**Screening crystals that contain sulfur by volume per atom**

We search 10 crystals that contain sulfur for one with a volume per atom of 18.530 Å³, within 0.300 Å³. Each candidate is calculated in turn with PBEsol in VASP 6.6.1.

We already know the mean atomic mass of all candidates. It is listed here.

```
candidate      structure  mean atomic mass (u)
SiGe2S6               C2                    41
FeSbS3               R3c                    55
Cs2H2SeSO8            Pc                    36
Mg8Hg4TeSe4S7       P3m1                    69
Ge4Se3S             Imma                    70
K2Ag4S3             C2/m                    67
YbZrS2F2            P4mm                    61
CsLaTi2S6          P-6m2                    56
WS3                 Cmce                    70
Cd3Hg3SeS5          P3m1                    98
```

Among crystals that contain sulfur, a higher mean atomic mass has in earlier results mostly gone with a larger volume per atom, and we use this to pick the next candidate. Our first choice is WS3, with a result of 24.490 Å³. The result is above the target. Next is Cs2H2SeSO8, with a lower mean atomic mass of 36 u, which gives 16.888 Å³. A straight line through the last two results puts the target at a mean atomic mass of about 43 u. Of the crystals left, SiGe2S6 comes nearest, at 41 u, and gives 22.029 Å³. The search ends here without a match. Going by the results so far and the rule that guided the search, the crystal we want should have a mean atomic mass between 36 u and 41 u, but none of the candidates we have not yet tried falls in that range. The closest result was that of Cs2H2SeSO8, at 16.888 Å³.